The question was at which pressure the density of Hg2BrN (R3m) reached 9.7 g/cm³, within 0.1 g/cm³. I answered it with calculations using PBE+D3(BJ) in the unnamed code. Only the settings 0, 2, 4 and 8 GPa were available for runs, so I could not check anything in between.

The first run, at 0 GPa, gave 8.5 g/cm³. The result so far was too low, and pressure raises the density. That pointed to 4 GPa as the next setting, which gave 9.2 g/cm³. A straight line through the last two runs reached the target at about 6.9 GPa. The nearest available setting was 8 GPa, which gave 9.7 g/cm³. The result was within the tolerance, which ended the search after three runs.